The task is to find the strain along [0001] under uniaxial stress at which the effective electron mass of AlCuO2 (R-3m) reaches 0.706 mₑ, within 0.004 mₑ. Each run is a PBEsol calculation in VASP. The set of permitted settings is limited to -2, -1, 0, +1 and +2 %.

Starting at 0 %, the run returns 0.683 mₑ.
The value is below the target, and the direction is not yet known. A second run is made at +2 %, giving 0.645 mₑ.
The last two runs define a straight line that meets the target at about −1.2 %. The nearest possible setting, −1 %, yields 0.707 mₑ.
This value is close enough to the target, and the search stops here.